**Search over pressure for the density of Ta2Nb2VN5 (C2/m)**

The aim was a density of 11.26 g/cm³ for Ta2Nb2VN5 (C2/m), with a tolerance of 0.02 g/cm³, reached by varying the pressure. All runs were done in UPET 0.3.1 at the PET-OMAD-S level. Runs were available for 0, 3, 6 and 9 GPa, and only for these.

The run at 0 GPa came first and yielded 10.94 g/cm³. The value so far was too low. Because pressure raises the density, the next run used 3 GPa, which gave 11.05 g/cm³.

The straight line through the last two points crossed the target at about 8.7 GPa. At 9 GPa, the nearest setting, the result was 11.26 g/cm³. This was within the tolerance, and the search ended after three runs.